Sought is the biaxial strain in the (100) plane at which MnCoNiPt (Pmm2) has a density of states near the Fermi level of 1.319 states/eV per atom, within 0.006 states/eV per atom. Calculations with LDA in SIESTA 5.4.2 are used. All structures had been relaxed with PBEsol before the values were calculated. Only -0.5, 0, +0.5 and +1 % are supported as settings for new runs.

The first run, at 0 %, gives 1.402 states/eV per atom.

Too high. A second run at +1 % is needed to establish the direction and gives 1.322 states/eV per atom. Since the target is reached within the tolerance, the search is complete.